## Tuning the strain normal to the plane of Si3Sn (P-4m2) by biaxial strain in the (001) plane

For Si3Sn (P-4m2) I look for the biaxial strain in the (001) plane that brings the strain normal to the plane to 1.24 % within 0.10 %. The runs are r2SCAN calculations done in the unnamed plane-wave code. Only the settings -1.6, -0.8, +0.8 and +1.6 % are open to calculation.

Beginning with +0.8 %, I get -0.63 %. With the value too low at this point, I use the fact that a crystal that is stretched in a plane usually gets thinner across it. Accordingly I run -1.6 % next, which gives 1.23 %. This is within the tolerance, so I stop here.